Using PBE in VASP 6.6.1, we will search for the pressure at which the lattice parameter a of Sn2CO6 (C222) comes to 4.65 Å, allowing a deviation of 0.07 Å. Before you choose, check which settings are available. The calculations exist only for 0, 3, 6 and 12 GPa.

At 0 GPa, the first run comes out at 5.47 Å. So far the value is too high. Since pressure usually shortens the lattice parameters, the next setting should lie on the side this points to, so we try 6 GPa. It gives 4.64 Å. This result is close enough to the target of 4.65 Å, and the search stops here after two runs. An interpolation between the runs suggests that exactly 4.65 Å lies at about 5.93 GPa.